Finding the strain along [001] under uniaxial stress at which W2MoSi3Ge3 (Cm) reaches a target uniaxial stress

We look for the strain along [001] under uniaxial stress that brings the uniaxial stress of W2MoSi3Ge3 (Cm) to -1.19 GPa (tolerance 0.20 GPa), using SevenNet-0 in SevenNet 0.13.0. Runs are possible only at -1.5, -0.75, +0.75 and +1.5 %.

The first run, at -1.5 %, gives -2.44 GPa. The value so far is too low. Since more stretching needs more tensile stress, the next run uses -0.75 %. It gives -1.17 GPa. With this result inside the tolerance, the search ends. It takes two runs in all.